For LiBiO2 (P4mm) we set out to find the biaxial strain in the (100) plane at which its mean nearest-neighbour distance reaches 2.0447 Å, within 0.0005 Å, by calculation with PBE+D3(BJ) in VASP. Only the settings 0, +1.5, +3 and +4.5 % were available for runs, and no values between them have been computed.

The first run, at +4.5 %, gave 2.0410 Å. Since the first result was too low and had come from a setting at the edge of the range, every remaining candidate lay on a single side of it. The search moved to +3 %, and this run gave 2.0411 Å. Since the previous step moved the right way without reaching the target, the next run was placed further on, at 0 %, giving 2.0519 Å. The last two runs, joined by a straight line, point to about +2.0 %. At +1.5 %, the nearest setting we could use, the calculation gave 2.0447 Å. That is close enough to the target of 2.0447 Å, and no further runs were needed.

All of the runs described above appear in the next table, listed in the sequence in which they were made.

| strain (%) | mean nearest-neighbour distance (Å) |
|---|---|
| 4.5 | 2.0410 |
| 3 | 2.0411 |
| 0 | 2.0519 |
| 1.5 | 2.0447 |